The question here is which biaxial strain in the (0001) plane gives KNbO3 (R3m) a minimum direct gap of 2.963 eV, within 0.020 eV. I calculated it with LDA in Quantum ESPRESSO 7.5. All structures come from an earlier relaxation with r2SCAN. I have -2, -1, 0, +1 and +2 % to choose from when setting up runs, and nothing in between.

I began with −1 % and got 3.084 eV. The value is above the target. To see which direction lowers it, I ran +1 % next and got 3.288 eV. The linear estimate from the last two points is about −2.2 %. I ran the closest available setting, −2 %, and got 2.967 eV. This meets the target of 2.963 eV within the tolerance, and I stopped after three runs.